Our aim is a density of 3.22 g/cm³ for GaAlAs2 (Cm), within 0.06 g/cm³. The setting to vary is the share of As replaced by P, and each run is a WC calculation in SIESTA 5.4.2. Runs can be done at 0, 33.3, 66.7, 83.3 and 100 %, but not at any setting in between or beyond.

A first calculation at 83.3 % yields 3.42 g/cm³. Since the result is too high and the direction is not yet known, we make a second run at 100 %. The result is 3.20 g/cm³. This lies within the tolerance, and we stop here after two runs.